The task is to find a crystal with an elastic constant C12 of 51.7 GPa, within 2.0 GPa, among 11 crystals of space group I-4m2 that contain phosphorus. The elastic constant C12 of each candidate is computed separately with PET-OMat-S in UPET 0.3.1.

For each candidate, the formation energy from earlier calculations is:

| candidate | formation energy (eV/atom) |
|---|---|
| CeFeRuP2 | -0.9845 |
| Ga2InP3 | -0.3387 |
| CaFeCoP2 | -0.8675 |
| Al2BAsP2 | -0.2543 |
| Ga2TlP3 | -0.1830 |
| GaB2PN2 | -0.3177 |
| Al2InSbP2 | -0.2980 |
| In2TlP3 | -0.0833 |
| AlIn2AsP2 | -0.3355 |
| Al2TlP3 | -0.3275 |
| CaMnCoP2 | -0.8747 |

Earlier results for crystals of space group I-4m2 that contain phosphorus show that those with a higher formation energy mostly have a lower elastic constant C12. This guides the choice of the next candidate. A first calculation, for Al2InSbP2, yields an elastic constant C12 of 23.7 GPa. The result falls short of the target. We therefore choose CaFeCoP2, whose formation energy is lower (-0.8675 eV/atom), and obtain 66.7 GPa. The result exceeds the target. We therefore choose Ga2InP3, whose formation energy is higher (-0.3387 eV/atom), and obtain 26.1 GPa. Result: no crystal found. The target was 51.7 GPa, and by the guiding rule the formation energy of a suitable crystal should lie between -0.8675 eV/atom and -0.3387 eV/atom. None of the candidates not yet tried has formation energy in this interval. The nearest value obtained was 66.7 GPa, for CaFeCoP2.